We look for a maximum zone-centre phonon frequency without LO shift of 362 cm⁻¹, within 10 cm⁻¹, among 9 crystals that contain indium. Each candidate is calculated in turn with PET-OMAD-S in UPET.

The table below collects the bulk modulus for every candidate, as found in earlier calculations.

```json
[
  {"candidate": "Ga4InAs2P3 (R3m)", "bulk modulus (GPa)": 68.80},
  {"candidate": "Al2In2SbAs3 (R3m)", "bulk modulus (GPa)": 53.92},
  {"candidate": "In6BiSb5 (P-4m2)", "bulk modulus (GPa)": 44.33},
  {"candidate": "MgIn4CdSe8 (F-43m)", "bulk modulus (GPa)": 56.41},
  {"candidate": "Cs2InAgCl6 (Fm-3m)", "bulk modulus (GPa)": 31.81},
  {"candidate": "Ga4In3N7 (R3m)", "bulk modulus (GPa)": 152.23},
  {"candidate": "Al2InAsN2 (I-4m2)", "bulk modulus (GPa)": 117.53},
  {"candidate": "Ga3In2Sb5 (R3m)", "bulk modulus (GPa)": 44.64},
  {"candidate": "Ga2InSb3 (P3m1)", "bulk modulus (GPa)": 44.61}
]
```

Earlier results for crystals that contain indium show that those with a higher bulk modulus mostly have a higher maximum zone-centre phonon frequency without LO shift. This guides the choice of the next candidate. For Al2InAsN2, the first candidate, the result is 537 cm⁻¹. Above the target. Next is Ga4InAs2P3, with a bulk modulus of 68.80 GPa, which is lower. The calculation gives 365 cm⁻¹. So this crystal meets the target 362 cm⁻¹, and no further candidates need to be checked.